**Finding the strain along [111] under uniaxial stress that gives Mg3ZnO4 (Pm-3m) a chosen volume per atom**

We want the volume per atom of Mg3ZnO4 (Pm-3m) to come to 9.36 Å³, within 0.01 Å³, and ask which strain along [111] under uniaxial stress achieves this. The answer comes from rigid-ion Morse calculations in LAMMPS. We can carry out runs at -1.2, 0, +1.2 and +2.4 % and at no other settings.

Our first calculation is made at +1.2 %. It gives 9.47 Å³. So far the value is too high. Physics gives a clear hint here: stretching a crystal usually gives it more volume. Following that hint, we move to 0 % and obtain 9.41 Å³.

By a straight-line estimate from the two latest runs, we need about −1.0 %. The closest setting is −1.2 %, which gives 9.35 Å³. This result lies within the tolerance, which completes the search.